At which pressure does the mean nearest-neighbour distance of GeSe (rock salt) come to 2.723 Å, within 0.003 Å? Calculations with PBEsol in GPAW answer this. The data set covers 0, 1.5, 3, 4.5 and 6 GPa and no intermediate settings.

First, at 0 GPa: 2.777 Å. The value so far is too high. Since pressure usually brings the atoms closer together, the next run uses 3 GPa, which gives 2.740 Å.

Following a straight line through the last two points, the target should be reached near 4.4 GPa. At 4.5 GPa, the closest available setting, the result is 2.724 Å. This is within the tolerance, so the search ends here.